This entry determines the strain along [010] under uniaxial stress at which GeSn (Pmm2) attains a mean nearest-neighbour distance of 2.675 Å, within a tolerance of 0.001 Å. The calculations use PBE and were run in SIESTA. It should be understood that results can be obtained solely at -3, -2, -1 and 0 %.

A first calculation at 0 % yields 2.681 Å. The value obtained so far is too high. Since stretching a crystal usually moves its atoms apart, the next run is made at -2 %, which gives 2.669 Å. On a linear estimate from the preceding two runs, the target should be met near -1.0 %. The next run is at -1 %, the nearest setting available, and gives 2.675 Å. This value lies within the tolerance, so no further runs are needed.